**Finding the strain along [001] under uniaxial stress at which RbKH2 (P4/mmm) reaches a target volume per atom**

At which strain along [001] under uniaxial stress the volume per atom of RbKH2 (P4/mmm) comes to 24.29 Å³, within 0.03 Å³, is settled here by calculations with PET-OMat-S+D3(BJ) in UPET. Within this work, runs are possible at -1.2, 0, +1.2 and +2.4 % and at no other settings.

A first run is made at 0 % and gives 24.08 Å³. It is known that stretching a crystal usually gives it more volume. With the present value too low, the next run therefore uses +2.4 %, which yields 24.52 Å³.

According to a linear estimate from the last two runs, the target lies near +1.1 %. The closest available setting, +1.2 %, gives 24.29 Å³. This is within the tolerance, so the search ends here.